The aim is to find, among 10 crystals of space group P3m1 that contain nitrogen, one with a density of states near the Fermi level of 0.329 states/eV per atom (tolerance 0.010 states/eV per atom). Each candidate is calculated in turn with WC in SIESTA. Geometries come from an earlier relaxation with PBEsol.

The mean atomic mass of each candidate is already known:

```
candidate  mean atomic mass (u)
HfTaCN                       96
ZrTaCN                       75
Ti2MoCN2                     39
AlWCN                        59
ZrHfTiN3                     60
HfTi2CN2                     52
Ti2NbCN2                     38
CdGeN2                       53
Ti3AlN4                      28
ZrTiVN3                      39
```

Among crystals of space group P3m1 that contain nitrogen, a higher mean atomic mass has mostly gone with a lower density of states near the Fermi level in earlier results, so the search uses that.

First candidate: ZrTiVN3, with a density of states near the Fermi level of 0.491 states/eV per atom. Too high, so next a crystal with a higher mean atomic mass: ZrHfTiN3 (60 u), which gives 0.329 states/eV per atom. That is close enough to 0.329 states/eV per atom to be within the tolerance, so this crystal is the one sought.